A search among crystals that contain tin for a prescribed mean nearest-neighbour distance

Among 8 crystals that contain tin, a crystal is sought whose mean nearest-neighbour distance equals 2.053 Å to within 0.020 Å. Candidates are calculated one after the other with MS-PBEl in VASP 6.6.1. For all candidates, the mean atomic mass is available beforehand. The values are as follows.

| candidate | structure | mean atomic mass (u) |
|---|---|---|
| CeSnO4 | P4/mmm | 54 |
| SnO2 | fluorite | 50 |
| Zr3SnO8 | I-42m | 43 |
| Si3Sn | R3m | 51 |
| Hf3SnO8 | Immm | 65 |
| Cd4GeSn3As8 | C2 | 92 |
| ZrSnO4 | I4_1/a | 46 |
| Au5Sn | R32 | 184 |

In earlier results for crystals that contain tin, the mean atomic mass and the mean nearest-neighbour distance mostly rise together: a higher mean atomic mass goes with a larger mean nearest-neighbour distance. This is used to select candidates.

1. The first crystal calculated is Hf3SnO8, with the result 2.084 Å.
2. With the value too high, CeSnO4 is chosen next for its lower mean atomic mass of 54 u. Its result is 2.267 Å.
3. Against the rule of thumb, CeSnO4 lies further from the target than the previous candidate. The mean atomic mass alone therefore does not determine the result, and the search proceeds. As the value exceeds the target, the next candidate is chosen with a lower mean atomic mass. This is Zr3SnO8 (43 u), which yields 2.046 Å.

This crystal is therefore the one sought, and the search ends.